At which biaxial strain in the (0001) plane does the volume per atom of ScAlGa2O6 (R3) come to 9.75 Å³, within 0.01 Å³? We run PBEsol calculations in VASP 6.6.1 to find out. At present the workflow accepts just the settings -2.25, -1.5, -0.75 and 0 %.

The first run, at 0 %, gives 9.84 Å³. The current value is too high, and stretching a crystal usually gives it more volume. The next run therefore uses -0.75 % and returns 9.75 Å³. The result matches 9.75 Å³ within the tolerance, and the search stops after two runs.